For Te5Se7 (P1), the biaxial strain in the (001) plane was sought at which the in-plane stress equals -0.891 GPa, within 0.100 GPa. The answer was obtained from PBEsol calculations in GPAW 26.7.0. Runs can only be carried out at the following settings: -2, -1, +1 and +2 %.

The first run, at +2 %, gave 1.256 GPa. Because the result so far was too high and more stretching needs more tensile stress, +1 % was chosen next. It gave 0.644 GPa.

The last step went the right way but not far enough, so -1 %, further on, was run next. It gave -0.610 GPa. The direction was right but the step too short, so the search went on to -2 %, which gave -1.200 GPa. No setting was found that meets the tolerance. The target of -0.891 GPa lies between the results for the neighbouring settings -2 % and -1 %, but neither is close enough. The closest is -1 %, with -0.610 GPa. A straight line between the two results reaches the target at about -1.5 %.